Search among crystals that contain oxygen for a target density

This page records a search among 9 crystals that contain oxygen for a density of 5.9 g/cm³, within 0.2 g/cm³. Each candidate is calculated in turn with SevenNet-0+D3(BJ) in SevenNet.

Already available for all candidates is the mean atomic mass, as listed below.

| candidate | mean atomic mass (u) |
|---|---|
| PbTiO3 (cubic perovskite) | 60.61 |
| LaYAlGaO6 (R3) | 42.05 |
| ZrHfO4 (I4_1/a) | 55.62 |
| MgTi2O5 (Cmcm) | 25.00 |
| YAlO3 (Imma) | 32.78 |
| BaMgSe2O7 (Ama2) | 39.23 |
| ZrHfTi2O8 (Pmmm) | 41.12 |
| AlInSi2O7 (C2/m) | 28.18 |
| MgNb2O6 (P2_1/c) | 34.01 |

Among crystals that contain oxygen, a higher mean atomic mass has mostly been found together with a higher density in earlier results. The choice of the next candidate was guided by this. The search is started with MgNb2O6. Its density is found to be 4.9 g/cm³. Too low a value is found, so the search moves to a higher mean atomic mass. For ZrHfTi2O8, with 41.12 u, 5.8 g/cm³ is obtained. The target of 5.9 g/cm³ is met within the tolerance, so this crystal is the one that was looked for.